## How the share of Ag replaced by Na can be chosen to give Ag2GeS3 (Cmc2_1) a required lattice parameter b

In this example we ask at which share of Ag replaced by Na the lattice parameter b of Ag2GeS3 (Cmc2_1) reaches 7.6122 Å, within 0.0400 Å. We answer the question with calculations using PBE in GPAW 26.7.0. The calculations can be carried out only at the following settings: 0, 25, 50, 75 and 100 %.

The first run, at 25 %, gives 7.1771 Å.

The result falls short of the target. With only one point, the right direction is unknown, so a second calculation follows at 75 %. It gives 7.6069 Å. The result meets the target of 7.6122 Å within the tolerance, and no further runs are needed.